The search covers 13 crystals that contain tantalum for a longitudinal speed of sound of 4.3 km/s ± 0.1 km/s. Each candidate is calculated separately with PET-MAD-S 1.6 in UPET. Each candidate's mean atomic mass is known in advance:

| candidate | structure | mean atomic mass (u) |
|---|---|---|
| Ta3NbC4 | Pm-3m | 85.5 |
| Ba2YTaO6 | Fm-3m | 64.1 |
| TaRh3 | Cu3Au type | 122.4 |
| TaNb2N3 | R32 | 68.1 |
| TaMoN2 | Pnnm | 76.2 |
| Ta2C | P-31m | 124.6 |
| Ta4VCN4 | Cm | 84.3 |
| TaVSe5 | P-1 | 89.5 |
| Zr3Ta5Si8 | Pm | 87.7 |
| TaW3 | Fm-3m | 183.1 |
| Ti4TaW3C4 | Cm | 81.0 |
| HfTa2Nb3C6 | Cm | 74.3 |
| Ta2WMo3 | Amm2 | 138.9 |

For crystals that contain tantalum, earlier results link a higher mean atomic mass to a lower longitudinal speed of sound in most cases. This trend guides which candidate comes next. Candidate one, Ta3NbC4, yields 5.8 km/s. To bring the value down, Ta2WMo3 (mean atomic mass 138.9 u, so higher) is tried: 4.6 km/s. TaW3 follows, chosen for its higher mean atomic mass of 183.1 u. Result: 4.4 km/s. With this result inside the tolerance, this crystal is the answer. The search ends.